### Locating the strain along [0001] under uniaxial stress at which Ti2TaWN4 (P3m1) attains a prescribed density

The question here is at which strain along [0001] under uniaxial stress the density of Ti2TaWN4 (P3m1) reaches 10.481 g/cm³, within 0.005 g/cm³, and calculations with CHGNet 0.3.0 in the chgnet package are used to answer it. Only the settings 0, +0.8, +1.6 and +2.4 % are open to calculation, which means that the value in question has to be located within this fixed set.

The search opens with a run at +2.4 %, which gives 10.386 g/cm³.

It is known that stretching a crystal usually lowers its density. With the current value too low, this fixes the side on which the search must continue, and the run with +0.8 % returned 10.453 g/cm³.

Drawing a straight line through the last two points, one expects the target near +0.13 %. The run at 0 %, the nearest setting to this, yields 10.484 g/cm³.

The result falls within the tolerance of the target, and the search is complete after three runs.